At which pressure does the change in volume per atom of Ga2TeSe (P3m1) come to -12.1 %, within 0.5 %? Calculations with MACE-MPA-0+D3(BJ) in MACE 0.3.16 answer this. Only the settings 2, 4, 6 and 8 GPa are available for this search.

Starting at 4 GPa, the calculation gives -8.9 %.
The value is too high, and a single run gives no direction, so the next run uses 6 GPa. It yields -12.1 %.
This lies within the tolerance, so the search stops here.